Here is how I found the biaxial strain in the (001) plane at which SnSiO4 (Cmmm) has an in-plane stress of 8.65 GPa, to within 1.00 GPa. All runs were done with rigid-ion Morse in LAMMPS. I should add that I can only run the calculations at -2, -1, +1 and +2 % and at nothing in between.

The first setting was -2 %, with a result of -10.39 GPa. Since the value was too low and more stretching needs more tensile stress, the sensible next step was +1 %. It gave 4.72 GPa. Drawing a straight line through the last two results puts the target at roughly +1.8 %. The closest setting I could use was +2 %, and there the result was 9.04 GPa. Since this lies within the tolerance, the search was complete after three runs.